The aim is to find the pressure at which the mean nearest-neighbour distance of LiAgSn2 (P-3m1) equals 2.7558 Å to within 0.0020 Å. I use PBE calculations carried out with VASP 6.6.1. For this question I was limited to 0, 0.5, 1 and 2 GPa.

My first run, at 0.5 GPa, gives 2.7684 Å. At this point my result was too high. It is known that pressure usually brings the atoms closer together, so the next setting I chose was 1 GPa, and it yielded 2.7566 Å. This is close enough to 2.7558 Å to meet the tolerance, and I stopped there.